Using PBE in CP2K 2026.2, I searched for the pressure at which the calculated volume per atom of CaSe (rock salt) equals 24.67 Å³ to within 0.10 Å³. Calculations can be carried out only at the following settings: 0, 2, 4 and 6 GPa.

I started the search at 0 GPa, which gave 26.47 Å³.

The value obtained so far was too high. Since pressure lowers the volume per atom, I chose 4 GPa as the next setting, which gave 24.63 Å³.

The result agrees with the target within the tolerance, and the search was complete after two runs.